Here the pressure serves as the setting to be tuned. The goal is a band gap of 0.54 eV for MgGeN2 (R3m), within 0.03 eV, as calculated with r2SCAN in GPAW. Each crystal structure had first been relaxed using PBEsol. Runs could be carried out at 0, 5, 10 and 15 GPa and at no other setting.

The search begins at 15 GPa, which gives 1.03 eV. The first run was made at an extreme setting. Its result was too high. This left only the settings on one side as candidates. The next choice was 5 GPa, which gave 0.71 eV. A linear estimate from the last two results points to about -0.3 GPa. The run at 0 GPa, the closest available setting, gives 0.53 eV. The result meets the target of 0.54 eV within the tolerance. No further run is needed, and the search ends after three runs.